The strain along [010] under uniaxial stress at which the volume per atom of NbW (Cmmm) comes to 16.50 Å³, within 0.01 Å³, is sought. Calculations were performed with PBEsol in the unnamed plane-wave code. No settings other than -1.5, -0.75, 0, +0.75 and +1.5 % were considered in the calculations.

The first run, at 0 %, gives 16.43 Å³.
The next run used +1.5 %, which gave 16.50 Å³. This setting was chosen on the side indicated by physics, since stretching a crystal usually gives it more volume and the preceding value was too low.
The deviation from the target is within the tolerance. The search was therefore closed.